# Determination of the biaxial strain in the (100) plane yielding a specified density for AlIn3As2P2 (Cm)

The question is at which biaxial strain in the (100) plane the density of AlIn3As2P2 (Cm) comes to 4.591 g/cm³, within 0.006 g/cm³. It was answered by calculations with CHGNet 0.3.0 using the chgnet package. Runs are restricted to the settings 0, +1.5, +3 and +4.5 %.

The calculation at 0 %, the first of the series, gave 4.632 g/cm³.
The result up to this point was too high. This, together with the fact that stretching a crystal usually lowers its density, led to +3 % being calculated next, and 4.548 g/cm³ was obtained.
A linear estimate from the last two runs places the target near +1.5 %. The run was made at +1.5 %, the closest setting available, and gave 4.595 g/cm³.
The value agrees with the target of 4.591 g/cm³ within the tolerance, and the search was therefore stopped after three runs.